Worked exercise: searching crystals that contain hafnium for a given mean nearest-neighbour distance

Problem: among 16 crystals that contain hafnium, find one with a mean nearest-neighbour distance within 0.040 Å of 2.133 Å. Method: LDA, in GPAW, calculating one candidate after another. The table below lists the candidates with their mean atomic mass, which is already known.

```
candidate       structure  mean atomic mass (u)
HfN             rock salt                    96
Zr2HfTiO8              P1                    45
Hf3SnO8             P-43m                    65
CaHfPt2              Amm2                   152
HfPt                 Cmcm                   187
HfPt2Sn           Heusler                   172
Sc4ZrHfSi2O14          Cm                    33
Hf3Ge3N8               Pm                    62
HfAlAu2           Heusler                   150
HfRh3          Cu3Au type                   122
HfFeSi               Pnma                    87
HfO2             P4_2/nmc                    70
Mg2HfTiO6              R3                    37
HfAlPd2           Heusler                   105
Hf2S             P6_3/mmc                   130
HfMoC                P3m1                    95
```

Among crystals that contain hafnium, a higher mean atomic mass mostly goes with a larger mean nearest-neighbour distance, according to earlier results. This helps us choose the next candidate.

The first candidate is HfPt, and its mean nearest-neighbour distance comes out as 2.699 Å. We are above the target, so we move to HfRh3, with a lower mean atomic mass of 122 u. Its result is 2.736 Å. The result for HfRh3 moved away from the target, against the rule of thumb. So the mean atomic mass is not all that counts, and we continue. Since the value is too high, we look for a lower mean atomic mass. Zr2HfTiO8, at 45 u, gives 2.001 Å. A straight line through the last two results puts the target at a mean atomic mass of about 59 u. Of the remaining crystals, Hf3Ge3N8 comes nearest (62 u), and it gives 1.897 Å. The value for Hf3Ge3N8 is further from the target than before. This shows that the mean atomic mass alone does not fix the result, and the search continues. We are below the target, so we move to HfMoC, with a higher mean atomic mass of 95 u. Its result is 2.151 Å. We have found the crystal we were looking for, which ends the search.